## Which share of Hf replaced by V brings the heat capacity at 300 K of HfB2 (P6/mmm) to a set value

For HfB2 (P6/mmm), the heat capacity at 300 K is to be brought to 15.88 J/(K·mol of atoms), within 0.05 J/(K·mol of atoms), by choosing the share of Hf replaced by V. Calculations with PBEsol in VASP 6.6.1 at different settings settle the question. Calculations are available only at 0, 33.3, 66.7 and 100 %, so the answer has to be chosen from among these settings.

The first run, at 33.3 %, gives 16.09 J/(K·mol of atoms). This is too high, and with a single run it is not clear which way to go, so a second run is made at 100 %. It gives 15.20 J/(K·mol of atoms). With the target between the values at 33.3 % and 100 %, a run at 66.7 % in between is the natural next step. It yields 15.90 J/(K·mol of atoms). With 15.90 J/(K·mol of atoms) at 66.7 %, the target of 15.88 J/(K·mol of atoms) is met, and the search ends after three runs.